A crystal with a transverse speed of sound of 1.95 km/s, to within 0.09 km/s, is to be found among 14 crystals that contain tin. Each candidate is calculated in turn with PBEsol in Quantum ESPRESSO. The mean atomic mass of each candidate is already known and is listed below.

| candidate | mean atomic mass (u) |
|---|---|
| HfSnSe (P4/nmm) | 125 |
| Al3Ni4Sn (Im-3m) | 54 |
| SiSn (zinc blende) | 73 |
| SrGaSnH (P3m1) | 69 |
| SnPbTe2 (P4/mmm) | 145 |
| SiSn3O8 (Immm) | 43 |
| CuAuSn2 (P-3m1) | 124 |
| Pd3Sn (Cu3Au type) | 109 |
| ScAuSn (half-Heusler) | 120 |
| Ge3Sn (P-4m2) | 84 |
| SiSnC2 (P-4m2) | 43 |
| Sr3SnO (Pm-3m) | 80 |
| CsRbSnF6 (P3m1) | 50 |
| GeSnO4 (Cmmm) | 43 |

Among crystals that contain tin, a higher mean atomic mass has mostly been found together with a lower transverse speed of sound in earlier results, and the selection was guided accordingly. The search begins with SrGaSnH, which gives 2.50 km/s. Since the value is too high, a candidate with a higher mean atomic mass is chosen. Sr3SnO (80 u) gives 2.80 km/s. With Sr3SnO, the search moves away from the target, contrary to the rule of thumb. The mean atomic mass is therefore not decisive on its own. The search is continued. Since the value is too high, a candidate with a higher mean atomic mass is chosen. Pd3Sn (109 u) gives 2.42 km/s. A straight line through the last two results puts the target at a mean atomic mass of about 145 u. Of the remaining candidates, SnPbTe2 comes closest with 145 u, and it gives 1.97 km/s. The target of 1.95 km/s is matched within the tolerance by this crystal, and the search was closed after four runs.